Which of the 9 single layers has an ionisation energy of 8.016 eV? A result within 0.100 eV is accepted, and the ionisation energy is obtained for each candidate separately from PBE+D3 calculations in GPAW 26.7.0. The geometries were taken from an earlier relaxation carried out with r2SCAN+D3(BJ). Earlier calculations give the band gap of the candidates, which is tabulated below.

| candidate | band gap (eV) |
|---|---|
| BiSbTe2Se | 0.8 |
| AuBr | 2.2 |
| PbF4 | 2.9 |
| CdCl2 | 4.0 |
| As2Se3 | 1.9 |
| Sb4Te3Se3 | 0.6 |
| GaTeCl | 2.4 |
| SnS2 | 1.6 |
| BiSbTe3 | 0.9 |

Earlier results for single layers show that those with a larger band gap mostly have a higher ionisation energy. This is used to guide the choice of the next candidate.

1. The search is begun with BiSbTe2Se, for which 4.962 eV is obtained.
2. A value below the target calls for a crystal with a larger band gap. The choice falls on GaTeCl (2.4 eV), which yields 6.572 eV.
3. From a linear estimate based on the last two results, the target should be met at a band gap near 3.8 eV. The closest candidate left is CdCl2, with 4.0 eV, for which 7.949 eV is obtained.

This crystal meets the target within the tolerance, and no further candidates are examined after three runs.